We ask which of 12 crystals that contain gold has a transverse speed of sound of 0.903 km/s, within 0.040 km/s. The transverse speed of sound is calculated with PET-MAD-S 1.6 in UPET 0.3.1, one candidate at a time.

The following table gives the mean atomic mass, already available for all candidates.

| candidate | structure | mean atomic mass (u) |
|---|---|---|
| Ag3Au2 | R-3m | 143.51 |
| Cu2AgAu | I4/mmm | 107.98 |
| MgAl2AgAu2 | P-3m1 | 96.68 |
| ScAuGe | half-Heusler | 104.85 |
| InAuSn2 | P-3m1 | 137.30 |
| Ga2Au2SeS3 | Pm | 88.57 |
| In5AgAu4 | Pm | 146.98 |
| K6Au2Si3Ge5 | Pm | 67.25 |
| LiCuAu | Imma | 89.15 |
| Au7Sn | Fm-3m | 187.19 |
| CuAuSn2 | R3 | 124.48 |
| CuAu2Sn3 | C2/m | 135.60 |

The choice of candidates is guided by earlier results for crystals that contain gold, in which a higher mean atomic mass usually came with a lower transverse speed of sound.

The search starts with K6Au2Si3Ge5, whose transverse speed of sound is found to be 1.790 km/s.

This is too high, so a crystal with a higher mean atomic mass is chosen next: InAuSn2, with a mean atomic mass of 137.30 u. It gives 1.274 km/s.

Being above the target, this result leads us to Au7Sn, which has a higher mean atomic mass of 187.19 u. The calculation returns 0.921 km/s.

This crystal is therefore the one being looked for, and the search stops.